**Locating a desired value of mean nearest-neighbour distance among crystals of three elements**

Which of 14 crystals of three elements comes to a mean nearest-neighbour distance of 1.86 Å, within 0.04 Å, was determined through successive r2SCAN calculations in the unnamed plane-wave code, one candidate per run. For all candidates, the mean atomic mass is known beforehand, as shown below.

| candidate | structure | mean atomic mass (u) |
|---|---|---|
| TaNb3O10 | Cm | 44.3 |
| Pb3TeSe2 | C2/c | 151.2 |
| B4Sb3P | P-43m | 54.9 |
| Ti2N2O | Cmc2_1 | 27.9 |
| Ti2AlO5 | Cmcm | 25.3 |
| CaCuS2 | P4/mmm | 41.9 |
| HfTiO4 | P2_12_12_1 | 48.4 |
| Mg3ZnS4 | P-43m | 33.3 |
| NbMoN2 | P6_3/mmc | 54.2 |
| TaCo6W | P-6m2 | 89.8 |
| Si3Ge4Sn | P-43m | 61.7 |
| NbAl2Ni | I4/mmm | 51.4 |
| ZrTaCu | I4mm | 111.9 |
| ZnGeO3 | Pnma | 37.2 |

Earlier results for crystals of three elements show that those with a higher mean atomic mass mostly have a larger mean nearest-neighbour distance, and this trend guided the choice.

The search begins with NbAl2Ni, which gives 2.66 Å.

The result lies above the target, and the search moves to a lower mean atomic mass. For Ti2AlO5 (25.3 u) the calculation yields 1.89 Å.

Ti2AlO5, at 1.89 Å, fulfils the requirement, completing the search after two runs.